**Matching a wanted minimum optical phonon frequency within crystals of space group I-42d**

The minimum optical phonon frequency should be 70.15 cm⁻¹, within 4.00 cm⁻¹. Candidates: 15 crystals of space group I-42d, calculated in turn with PBEsol in the unnamed code.

Known mean nearest-neighbour distances of the candidates, from earlier calculations:

| candidate | mean nearest-neighbour distance (Å) |
|---|---|
| MgGeP2 | 2.38 |
| Hg2TeSe | 2.70 |
| SiPbP2 | 2.42 |
| BePbN2 | 1.89 |
| SiPbAs2 | 2.52 |
| InCuTe2 | 2.62 |
| MgGeAs2 | 2.48 |
| GaAgO2 | 1.97 |
| MgGeN2 | 1.93 |
| ZnGeP2 | 2.34 |
| ZnBeS2 | 2.16 |
| MgGeSb2 | 2.69 |
| MgGeBi2 | 2.77 |
| GaAgTe2 | 2.66 |
| CdSiBi2 | 2.74 |

For crystals of space group I-42d, earlier results link mean nearest-neighbour distance and minimum optical phonon frequency: where the mean nearest-neighbour distance is larger, the minimum optical phonon frequency is mostly lower. This sets the order of the search.

The first candidate is MgGeP2. Its minimum optical phonon frequency comes out as 99.19 cm⁻¹. To bring the value down, SiPbAs2 is chosen for its larger mean nearest-neighbour distance (2.52 Å). Result: 32.11 cm⁻¹. From the last two results on a straight line, the target lies at about 2.44 Å in mean nearest-neighbour distance. The run on SiPbP2 (2.42 Å) gives 47.95 cm⁻¹. After three runs, no crystal was found. The search rule and the results point to a mean nearest-neighbour distance from 2.38 Å to 2.42 Å. No remaining candidate lies in that window. Closest so far: SiPbP2, with 47.95 cm⁻¹.